Calculations with PBEsol in VASP were used to find the biaxial strain in the (001) plane at which Mn3Ga2Co6Si (I4/mmm) has a strain normal to the plane of 0.69 %, within 0.10 %. No runs can be made at settings other than -1, -0.5, +0.5 and +1 %.

A value of 1.31 % was obtained from the first run, at -1 %. The run so far gave a value that is too high, and a crystal that is stretched in a plane usually gets thinner across it. This points towards +0.5 %, which was run next and gave -0.63 %. From a straight line through the last two runs, the target is expected at about -0.52 %. The closest available setting is -0.5 %, and it gave 0.64 %. The target is met at -0.5 %, where 0.64 % was obtained. Three runs were needed in all.